Which of the crystals of space group R3m reaches the wanted maximum zone-centre phonon frequency without LO shift

This section follows a search through 16 crystals of space group R3m for a maximum zone-centre phonon frequency without LO shift of 764.29 cm⁻¹, with a tolerance of 20.00 cm⁻¹, where each candidate was calculated in turn with PBEsol in VASP 6.6.1.

Earlier calculations give the bulk modulus of every candidate, and these values are collected in the following table.

| candidate | bulk modulus (GPa) |
|---|---|
| ScCdSbS | 45.0 |
| Ga2PN | 111.4 |
| Al3BAs4 | 79.2 |
| ZnSnN2 | 141.0 |
| GaHgSbSe | 50.6 |
| Al4P3N | 97.7 |
| Al2GaInSb4 | 49.9 |
| GeSn3Se4 | 46.9 |
| B2SbAs | 119.2 |
| NaSbTeSe | 34.9 |
| Ga5Sb2As2P | 62.3 |
| Ti2Si3C5 | 196.2 |
| HfNbC | 184.6 |
| Zn3BeSeS3 | 79.1 |
| MgCd3Te2S2 | 47.5 |
| Zn2Cd2TeS3 | 59.0 |

Earlier results for crystals of space group R3m show that those with a higher bulk modulus mostly have a higher maximum zone-centre phonon frequency without LO shift, and this guided the choice of candidates.

The first calculation, for Ga5Sb2As2P, gives a maximum zone-centre phonon frequency without LO shift of 342.29 cm⁻¹. As the result falls short of the target, HfNbC, with a higher bulk modulus of 184.6 GPa, is calculated next and gives 642.84 cm⁻¹. The value is too low, which points to a crystal with a higher bulk modulus, and Ti2Si3C5, whose bulk modulus is 196.2 GPa, yields 844.09 cm⁻¹. After three runs, the search closes without finding the crystal. The rule that guided it, applied to the values obtained, calls for a bulk modulus from 184.6 GPa to 196.2 GPa, but no remaining candidate has a bulk modulus in that range. The closest value came from Ti2Si3C5, which gave 844.09 cm⁻¹.